Locating a crystal with a given mean nearest-neighbour distance among crystals that contain antimony

We have 11 crystals that contain antimony and want one with a mean nearest-neighbour distance of 2.439 Å, give or take 0.040 Å. The mean nearest-neighbour distance is obtained from SevenNet-l3i5 calculations in SevenNet 0.13.0, for one candidate after another. As a guide, the following table lists the mean atomic mass of each candidate, which is known beforehand.

```
candidate   structure  mean atomic mass (u)
NdSb        rock salt                 133.0
NbPb2SbO6        Pmm2                  72.5
Y2V2AlSb         Amm2                  71.4
TaSbO5             P1                  54.7
LaTi2SbO6          Cm                  45.2
RuSbTe         P2_1/c                 116.8
Ga2SbAs         P-6m2                  84.0
Sb2O5          I4/mmm                  46.2
Ga4SbAs3         Amm2                  78.2
Al3GaSb3As        R3m                  73.9
AlIn2Sb3        P-3m1                 103.7
```

Earlier results for crystals that contain antimony show that those with a higher mean atomic mass mostly have a larger mean nearest-neighbour distance. This guides the choice of the next candidate.

Our first choice is Y2V2AlSb. Its mean nearest-neighbour distance is 2.770 Å. That is too high, so next we take a crystal with a lower mean atomic mass: Sb2O5, whose mean atomic mass is 46.2 u. It gives 1.921 Å. The linear estimate from the last two results places the target near a mean atomic mass of 61.6 u. The closest remaining candidate is TaSbO5, at 54.7 u, which yields 1.945 Å. It is worth recording where this search finishes. The bounds on the mean atomic mass are 54.7 u and 71.4 u, fixed by the results so far and by the guiding rule, and no untried crystal falls between them. The best we managed was 2.770 Å, for Y2V2AlSb, after three runs in total.